## Searching among films that contain phosphorus for a given ionisation energy

We have 11 films that contain phosphorus and want one with an ionisation energy of 5.524 eV, allowing 0.020 eV. Calculations with PBEsol in SIESTA 5.4.2 are made for one candidate at a time. The atomic positions and cell shapes come from an earlier relaxation with PBE. For each candidate, the table lists the band gap from earlier calculations.

| candidate | crystal structure | film | band gap (eV) |
|---|---|---|---|
| MgGeP2(110) | I-42d | 4.1 Å | 1.312 |
| Al5AsP3N(100) | – | 8 Å, N at the surface | 1.215 |
| GaInAsP(11-20) | R3m | 6.2 Å | 0.541 |
| Ga2In3AsP4(11-20) | R3m | 4.1 Å | 1.826 |
| Ga4As3P(11-20) | R3m | 6.0 Å | 0.358 |
| InBPN(11-20) | R3m | 8.5 Å | 0.171 |
| GaAlP2(11-20) | P3m1 | 7.8 Å | 1.730 |
| Ga2PN(11-20) | P3m1 | 3.6 Å | 2.221 |
| Al5As4P(11-20) | R3m | 6.0 Å | 0.257 |
| GaInP2(11-20) | R3m | 4.1 Å | 1.921 |
| GaP(110) | zinc blende | 11.7 Å | 1.121 |

We let earlier results for films that contain phosphorus guide the choice. In those, a larger band gap mostly came with a higher ionisation energy. Our first candidate, GaP(110), has an ionisation energy of 5.187 eV. The result is below the target. We therefore try GaInP2(11-20), with a larger band gap of 1.921 eV, and obtain 5.512 eV. This crystal meets the requirement, which completes the search.